The search covers 14 crystals of four elements, looking for a density of 7.1 g/cm³ within 0.2 g/cm³, and each candidate is calculated individually with r2SCAN in GPAW.

The mean atomic mass is already known for every candidate and is listed below.

```
candidate            mean atomic mass (u)
HfCoNiSi2 (Cccm)                     70.5
Ba2NbBiO6 (Amm2)                     67.3
HfTiV2Si8 (Cm)                       46.1
YGa3B4O12 (R32)                      26.7
ScAl2InAs4 (I4/mmm)                  64.2
AlCdS2Cl (P2/m)                      47.8
Lu2TaNbO8 (I-4m2)                    62.6
HfTaRu4Si4 (P4/mmm)                  87.6
AlIn2PN2 (I-4m2)                     52.6
ZnCdSn2O6 (R3)                       51.1
Zr2HfNiSi4 (Pm)                      66.5
Ti3TaSi2Ge2 (Pmmm)                   65.7
BaZrAl2O6 (I-42m)                    37.9
ZnCu2GeTe4 (I-4)                     96.9
```

In earlier results for crystals of four elements, those with a higher mean atomic mass have mostly had a higher density as well, and this guides the choice here. YGa3B4O12 was calculated first and gives a density of 4.6 g/cm³. Being too low, this calls for a candidate with a mean atomic mass that is higher. ZnCdSn2O6, at 51.1 u, gives 7.0 g/cm³. This is the crystal we were looking for, so the search stops here.